The goal here is to find the pressure at which Rb2O (antifluorite) has a mean nearest-neighbour distance of 2.895 Å, within 0.003 Å. We answer this with SCAN, using VASP. You may choose only among 0, 0.5, 1, 1.5 and 2 GPa, since no other settings can be run.

The search begins with a run at 0 GPa, which gives 2.916 Å. At this point the value is too high. It is known that pressure usually brings the atoms closer together, so the search moves to 0.5 GPa. The result there is 2.900 Å. The last step went the right way but not far enough. The next run goes further, to 1 GPa, and gives 2.885 Å. No available setting meets the tolerance. The neighbouring settings 0.5 GPa and 1 GPa give results on either side of 2.895 Å, and of these 0.5 GPa comes closest with 2.900 Å. Interpolating linearly between them, the target would be reached at about 0.67 GPa.

The following table shows each of the runs described above, in chronological order.

```
pressure (GPa)  mean nearest-neighbour distance (Å)
0                                             2.916
0.5                                           2.900
1                                             2.885
```